The task is to pick out, from 16 crystals that contain magnesium, a crystal whose band gap is 3.795 eV within 0.200 eV. Candidates are run one after another with HSE06@PBE in GPAW 26.7.0. Geometries: taken from a prior relaxation with PBEsol. Before starting, the mean atomic mass of each crystal is available, as follows.

<table>
<tr><th>candidate</th><th>structure</th><th>mean atomic mass (u)</th></tr>
<tr><td>MgZn5Te6</td><td>R3</td><td>93.07</td></tr>
<tr><td>MgCd2Se3</td><td>P3m1</td><td>81.01</td></tr>
<tr><td>Mg3ZnSeS3</td><td>Pmm2</td><td>39.18</td></tr>
<tr><td>Mg4Ta2S9</td><td>P-3c1</td><td>49.84</td></tr>
<tr><td>Mg2ZnCdS4</td><td>C2/m</td><td>44.33</td></tr>
<tr><td>Mg2CdGe3O6</td><td>Cm</td><td>39.58</td></tr>
<tr><td>MgSiS3</td><td>Cc</td><td>29.71</td></tr>
<tr><td>Mg4PNCl2</td><td>I-4m2</td><td>26.64</td></tr>
<tr><td>MgZnHgTe3</td><td>P3m1</td><td>112.18</td></tr>
<tr><td>Mg2SiO4</td><td>Pnma</td><td>20.10</td></tr>
<tr><td>Mg2ZnCdTe4</td><td>P-4m2</td><td>92.10</td></tr>
<tr><td>MgZn5Se6</td><td>Pmm2</td><td>68.75</td></tr>
<tr><td>MgZn3Te4</td><td>P6_3mc</td><td>91.36</td></tr>
<tr><td>Mg3AsN</td><td>Pnma</td><td>32.37</td></tr>
<tr><td>SrMgF4</td><td>R-3m</td><td>31.32</td></tr>
<tr><td>Mg3Sn3SeS5</td><td>P3m1</td><td>55.69</td></tr>
</table>

Earlier results for crystals that contain magnesium show that those with a higher mean atomic mass mostly have a smaller band gap. Used this to choose the next candidate.

Started with MgZn5Te6. Its band gap comes out at 2.220 eV.

Result below target. Next candidate MgZn5Se6, whose mean atomic mass of 68.75 u is lower. It gives 2.513 eV.

Too low, so next a crystal with a lower mean atomic mass: Mg2ZnCdS4 (mean atomic mass 44.33 u), which gives 2.290 eV.

Mg2ZnCdS4 breaks the rule of thumb, moving away from the target. So the mean atomic mass does not settle the matter by itself. Carrying on. Going to a lower mean atomic mass because the value is too low: Mg2SiO4, mean atomic mass 20.10 u, result 6.627 eV.

Linear estimate from the last two results: target near a mean atomic mass of 35.92 u. Closest remaining candidate is Mg3ZnSeS3 (39.18 u). Result: 3.638 eV.

Match found: this is the crystal that was looked for. Search closed.